Finding a crystal with a chosen minimum direct gap among crystals of space group P-3m1

Which of these 13 crystals of space group P-3m1 has a minimum direct gap of 3.47 eV, to within 0.10 eV? To find out, we calculate the minimum direct gap for one candidate at a time, using HSE06 in VASP. Before these calculations, the crystal structures had been relaxed with PBEsol.

Before we start, it helps to look at the known mean atomic mass of each candidate, listed below.

| candidate | mean atomic mass (u) |
|---|---|
| Rb2Al2Sb2O7 | 45 |
| Li2AlRhO4 | 26 |
| Rb4ZrPtBr12 | 88 |
| K3Cr2AgO8 | 33 |
| CaBe2As2 | 42 |
| Ce2ZrO6 | 52 |
| SnPb2Te2Se | 145 |
| Cs2PdC2 | 79 |
| Li2GaRhO4 | 31 |
| Rb2PtC2 | 78 |
| Sc2AlN3 | 26 |
| CaMg2Bi2 | 101 |
| Li2InRhO4 | 37 |

When we choose among the candidates, a pattern from earlier results helps. In crystals of space group P-3m1, those with a higher mean atomic mass mostly have a smaller minimum direct gap.

First we take Rb4ZrPtBr12, for which the minimum direct gap is 2.52 eV. Too low, so next comes Rb2Al2Sb2O7 with a lower mean atomic mass of 45 u, giving 4.79 eV. A linear estimate from the last two results suggests a mean atomic mass of about 70 u. Among the crystals still left, Rb2PtC2 is nearest, at 78 u. Its result is 1.75 eV. The last two results define a straight line, and that line meets the target at a mean atomic mass of about 59 u. Of the remaining candidates, Ce2ZrO6, with 52 u, is the best match. It gives 3.51 eV. This matches the target of 3.47 eV, so this crystal is the one we were looking for. The search took four runs.